# A search of crystals that contain bromine by effective electron mass

Among 11 crystals that contain bromine, I searched for one with an effective electron mass of 0.60 mₑ, within 0.01 mₑ. The calculations used r2SCAN in the unnamed code, one candidate per run.

Each candidate's minimum direct gap is known from earlier calculations, as follows:

| candidate | structure | minimum direct gap (eV) |
|---|---|---|
| WPb3BrClO5 | Cmcm | 2.99 |
| Ag5BrCl4 | I4/mmm | 2.73 |
| Cs2SiI5Br | I4mm | 0.63 |
| CsBa2AsBr2 | P-6m2 | 1.36 |
| Cs3Na2Br5 | I4/mmm | 4.30 |
| Cs2AlCuBr6 | Fm-3m | 0.45 |
| RbSr2AsBr2 | P-6m2 | 0.86 |
| Cs2Pb2IBr2Cl3 | Pmm2 | 1.97 |
| BiBrO | Pnma | 3.31 |
| Cs2SnI5Br | I4mm | 0.56 |
| Rb2SiI5Br | I4mm | 0.53 |

For crystals that contain bromine, earlier results link the two properties. Those with a larger minimum direct gap mostly have a larger effective electron mass. I picked candidates on that basis.

The first candidate is Cs2Pb2IBr2Cl3. Its effective electron mass comes out as 0.26 mₑ. This falls short. Ag5BrCl4 has a larger minimum direct gap, 2.73 eV, so I tried it next. It gives 0.27 mₑ. That is too low. So the next candidate has a larger minimum direct gap: BiBrO, at 3.31 eV. It gives 0.59 mₑ. This is the one. The search among the crystals stops here.